This section describes a search over 13 elemental crystals. The target is a Young's modulus of 459 GPa, with a tolerance of 20 GPa, and each Young's modulus is computed with PBE in the unnamed plane-wave code, one candidate at a time. From earlier calculations, the volume per atom of each candidate is already known. The values are listed below.

\begin{tabular}{lr}
\hline
candidate & volume per atom (Å³) \\
\hline
Rh (Fd-3m) & 15.10 \\
Cu (fcc) & 11.94 \\
Sn (Pm-3m) & 29.47 \\
Cr (bcc) & 11.55 \\
Rh (fcc) & 14.04 \\
Fe (hcp) & 10.20 \\
Sr (fcc) & 54.76 \\
As (R-3m) & 22.60 \\
Pd (Fd-3m) & 16.24 \\
Ir (fcc) & 14.51 \\
Sr (bcc) & 53.80 \\
Ta (bcc) & 18.27 \\
Rh (hcp) & 14.10 \\
\hline
\end{tabular}

In elemental crystals, as earlier results show, the Young's modulus mostly decreases as the volume per atom becomes larger. This served as our guide in the search. The first candidate is Cr, and its Young's modulus comes out as 329 GPa. The result is below the target. We therefore pick Fe, whose volume per atom is smaller at 10.20 Å³, and obtain 464 GPa. This is within the tolerance of the target value, so this crystal is the one we wanted and no further candidates need to be checked.